Which of 11 crystals of four elements has an effective hole mass of 2.64 mₑ, within 0.06 mₑ? Candidates are calculated one by one, using LAK in VASP.

For each candidate, the band gap from previous calculations is tabulated below.

```json
[
  {"candidate": "HfTiSn2O8", "structure": "C2/m", "band gap (eV)": 2.7},
  {"candidate": "LuYAl2O6", "structure": "R32", "band gap (eV)": 6.0},
  {"candidate": "ZrTiPb2O6", "structure": "Imm2", "band gap (eV)": 2.9},
  {"candidate": "TaSn2BiO6", "structure": "R-3", "band gap (eV)": 2.3},
  {"candidate": "Hf2SiGeO8", "structure": "I-4m2", "band gap (eV)": 5.7},
  {"candidate": "Cd6Te3Se2S", "structure": "P3m1", "band gap (eV)": 0.6},
  {"candidate": "BaHfAl2O6", "structure": "P4/mmm", "band gap (eV)": 2.6},
  {"candidate": "NbVBi2O8", "structure": "I-4m2", "band gap (eV)": 3.2},
  {"candidate": "ZrHfPb2O6", "structure": "I4mm", "band gap (eV)": 2.8},
  {"candidate": "SnPbB2O6", "structure": "R-3", "band gap (eV)": 4.3},
  {"candidate": "SrTiBi2O6", "structure": "R32", "band gap (eV)": 1.0}
]
```

In crystals of four elements, earlier calculations show the effective hole mass tending to be larger when the band gap is larger. Candidates are chosen with this in mind.

We began with SnPbB2O6, which gives 1.94 mₑ.

The value falls short of the target. We therefore moved to Hf2SiGeO8, whose band gap is larger at 5.7 eV, and obtained 2.63 mₑ.

This is the crystal sought, and the search ends after two runs.